Calculations with optB88-vdW in CP2K 2026.2, carried out for one candidate at a time, are used to find which of 13 crystals that contain tungsten has a minimum direct gap of 0.49 eV within 0.03 eV. The volume per atom of every candidate is known from earlier calculations and is given in the following table.

| candidate | volume per atom (Å³) |
|---|---|
| WMoTe2Se2 (P3m1) | 24.3 |
| WTeS (R3m) | 22.3 |
| WSe3 (P4/ncc) | 29.7 |
| W2Mo2TeSe7 (Pm) | 22.3 |
| WMoS4 (P-3m1) | 18.3 |
| WSeS (P-3m1) | 20.0 |
| WSe2 (R3m) | 21.3 |
| WMo3Te8 (Imm2) | 27.2 |
| WMoS4 (P-6m2) | 18.3 |
| WSe2 (P6_3/mmc) | 21.3 |
| WO3 (Cmcm) | 16.0 |
| W3Te5Se (Cm) | 26.4 |
| W2Se3S (P-3m1) | 20.7 |

The choice of candidates rests on a trend seen in earlier results for crystals that contain tungsten, where a larger volume per atom mostly comes with a smaller minimum direct gap.

Calculated first, WMoS4 (P-3m1) has a minimum direct gap of 1.43 eV. A result above the target calls for a crystal with a larger volume per atom. The next candidate, WMo3Te8 (27.2 Å³), gives 0.85 eV. As the result exceeds the target, the next candidate has a larger volume per atom. This is WSe3, at 29.7 Å³, which gives 0.51 eV. WSe3 meets the target with 0.51 eV, after three runs.